## Finding a target maximum zone-centre phonon frequency without LO shift among crystals of three elements

We search 10 crystals of three elements for a maximum zone-centre phonon frequency without LO shift of 457 cm⁻¹, within 10 cm⁻¹, running revPBE in VASP 6.6.1 on a single candidate at each step.

Below, each candidate appears with its known mean atomic mass.

```
candidate                  mean atomic mass (u)
TaCo2Rh (P4/mmm)                            100
LiNbO3 (cubic perovskite)                    30
KNbO3 (cubic perovskite)                     36
KZnP (P6_3/mmc)                              45
AgNbO3 (cubic perovskite)                    50
Si2Ge3Sn (I-4m2)                             65
Al2SbAs (P-4m2)                              63
GaAl3N4 (Pm-3m)                              26
TaCo2Ir (P4/mmm)                            123
Li4BrCl3 (Cmmm)                              27
```

The search draws on earlier results for crystals of three elements, which show that a higher mean atomic mass mostly comes with a lower maximum zone-centre phonon frequency without LO shift.

For the first candidate, Si2Ge3Sn, the calculation yields a maximum zone-centre phonon frequency without LO shift of 370 cm⁻¹. Too low, so we turn to KZnP, whose mean atomic mass of 45 u is lower. It gives 295 cm⁻¹. The result for KZnP increases the distance to the target, against expectation from its mean atomic mass. The search proceeds with other candidates. To bring the result up toward the target, we choose a lower mean atomic mass: GaAl3N4 with 26 u, giving 653 cm⁻¹. We next calculate KNbO3, whose mean atomic mass of 36 u lies nearest to the estimate of about 36 u from a straight line through the last two results. It gives 454 cm⁻¹. This crystal matches the target of 457 cm⁻¹, so no further candidate is needed.